Mean nearest-neighbour distance of SnO (single layer) as a function of strain along the line at right angles to a shortest lattice vector under uniaxial stress

Which strain along the line at right angles to a shortest lattice vector under uniaxial stress brings the mean nearest-neighbour distance of SnO (single layer) to 2.2451 Å? We accept results within 0.0007 Å. Each run is done with SIESTA at the PBEsol level. Runs are only possible at 0, +0.8, +1.6 and +2.4 %.

Starting point: 0 %. This gives 2.2545 Å. Run one sat at the edge of the available settings. The value it gave was too high. So the search can only move one way from here. Next up is +1.6 %, which gives 2.2465 Å. We moved in the right direction but fell short. So we go on to +2.4 %. The result is 2.2428 Å. The search ends without a match. The target, 2.2451 Å, falls between the results for the neighbouring settings +1.6 % and +2.4 %. Both miss it by more than the tolerance. +1.6 % comes closest, at 2.2465 Å. Interpolating linearly gives about +1.90 %.

All runs from this page are collected here. They appear in the order they were made.

| strain (%) | mean nearest-neighbour distance (Å) |
|---|---|
| 0 | 2.2545 |
| 1.6 | 2.2465 |
| 2.4 | 2.2428 |